### The maximum zone-centre phonon frequency without LO shift across crystals that contain gallium: finding a match to a target

We have 9 crystals that contain gallium and want one with a maximum zone-centre phonon frequency without LO shift of 204.63 cm⁻¹, give or take 20.00 cm⁻¹. The maximum zone-centre phonon frequency without LO shift is obtained from PBEsol calculations in VASP 6.6.1, for one candidate after another. The following table collects the bulk modulus of the candidates, as found in earlier calculations.

| candidate | structure | bulk modulus (GPa) |
|---|---|---|
| Ga2BiP | I-42d | 59 |
| GaTlAsP | Pmm2 | 62 |
| GaN | R-3m | 151 |
| AlGaAu2O4 | R-3m | 184 |
| GaIn2Sb2As | I-4m2 | 49 |
| SrGa3Pt | I4mm | 78 |
| Ga3AlN4 | P-43m | 191 |
| GaN | wurtzite | 189 |
| Ti2AlGa | Pmmm | 126 |

The choice is guided by what earlier results show for crystals that contain gallium, namely that a higher bulk modulus mostly comes with a higher maximum zone-centre phonon frequency without LO shift.

We start with Ga2BiP, whose maximum zone-centre phonon frequency without LO shift comes out as 342.39 cm⁻¹. The value exceeds the target, so we turn to a crystal with a lower bulk modulus. For GaIn2Sb2As, at 49 GPa, the result is 210.77 cm⁻¹. This is the crystal we were looking for, and the search ends here.